This section describes a search among 14 crystals that contain indium for a mean nearest-neighbour distance of 2.4892 Å, within a tolerance of 0.0300 Å. Each candidate was calculated in turn with PBE as implemented in VASP. The table below lists the mean atomic mass of each candidate, which is already known.

| candidate | mean atomic mass (u) |
|---|---|
| GaIn3P4 (R3m) | 67.26 |
| GaIn3Sb3N (Pmm2) | 99.18 |
| YScInN3 (Pm) | 48.45 |
| GaInAsP (P1) | 72.61 |
| Sc2GaIn2Sb5 (Imm2) | 99.81 |
| In5B2Sb7 (R3m) | 103.43 |
| Al3In5N8 (Cm) | 47.94 |
| ScInN2 (C2/m) | 46.95 |
| GaIn3Bi2As2 (P-4m2) | 122.75 |
| AlIn (Fd-3m) | 70.90 |
| InBN2 (Pmmn) | 38.41 |
| GaInTeS (C2) | 86.05 |
| InAuTeS (R3m) | 117.86 |
| AlIn3As4 (Cc) | 83.89 |

Earlier results for crystals that contain indium show that those with a higher mean atomic mass mostly have a larger mean nearest-neighbour distance. We use this to guide the choice of candidates.

For the first candidate, InAuTeS, the calculation yields a mean nearest-neighbour distance of 2.5742 Å. This is too high, so the next candidate should have a lower mean atomic mass. We chose Sc2GaIn2Sb5, with a mean atomic mass of 99.81 u, which gives 2.8060 Å. The rule of thumb fails for Sc2GaIn2Sb5, whose result lies further from the target. The mean atomic mass alone does not determine the outcome, so we proceed with further candidates. Since the result is too high, we moved to a lower mean atomic mass and calculated GaInAsP (72.61 u), obtaining 2.4753 Å. This crystal satisfies the target of 2.4892 Å, which ends the search.